At which biaxial strain in the (0001) plane the in-plane stress of Si7SnC8 (P3m1) reaches 4.5 GPa, within 0.8 GPa, is determined below by a series of PBE calculations in Quantum ESPRESSO 7.5. The available runs are restricted to the settings -1.6, -0.8, +0.8 and +1.6 %.

Starting at +1.6 %, the calculation returns 7.7 GPa.

As the current value is too high and more stretching needs more tensile stress, the search moves to +0.8 %. The result there is 4.0 GPa. The value is within the tolerance of the target, so the search stops here, after two runs in total.